**Finding the biaxial strain in the (0001) plane that gives Lu (hcp) the wanted density**

The task is to find the biaxial strain in the (0001) plane that brings the density of Lu (hcp) to 10.405 g/cm³, within 0.020 g/cm³, using PBEsol in VASP 6.6.1. Before guessing, remember that the setting can only be 0, +1, +2 and +3 %, because those are the runs we are able to do.

Starting with +2 %, the result is 10.228 g/cm³. So far the result is too low. We know that stretching a crystal usually lowers its density. That points us to +1 %, which comes out at 10.391 g/cm³. So we are within the tolerance of the target and can stop here.